The task is to find, among 15 crystals of space group Pm, a crystal with a transverse speed of sound of 3.58 km/s, within 0.09 km/s. Each candidate is calculated in turn with SevenNet-l3i5 in SevenNet.

Here is the mean nearest-neighbour distance of each candidate, as found in earlier calculations.

| candidate | mean nearest-neighbour distance (Å) |
|---|---|
| Ni6Ru2Si3Ge | 2.34 |
| TiV3Pd4Si4 | 2.44 |
| PdPt3Ge4 | 2.51 |
| ZnCdCu2O4 | 2.00 |
| HfNbCo4Mo2Si4 | 2.39 |
| MnCoNi2B4 | 1.95 |
| Ti4W3MoSi8 | 2.49 |
| Ni2Cu3AgSn2 | 2.59 |
| Al5GaSb3As3 | 2.56 |
| ZrV3Si2Ge2 | 2.48 |
| Al2Ga2PN3 | 1.97 |
| Ti7NiSi8 | 2.46 |
| V2W3C2N3 | 2.14 |
| Fe2Ni8PdPt | 2.46 |
| Si2Ge3SnN8 | 1.81 |

In earlier results for crystals of space group Pm, mean nearest-neighbour distance and transverse speed of sound mostly move in opposite directions: a larger mean nearest-neighbour distance tends to mean a lower transverse speed of sound. The search begins with Si2Ge3SnN8, which gives 3.80 km/s. We need to come down, so we try a larger mean nearest-neighbour distance: MnCoNi2B4 at 1.95 Å, which gives 3.61 km/s. That meets the target of 3.58 km/s, and this crystal is the one we were after.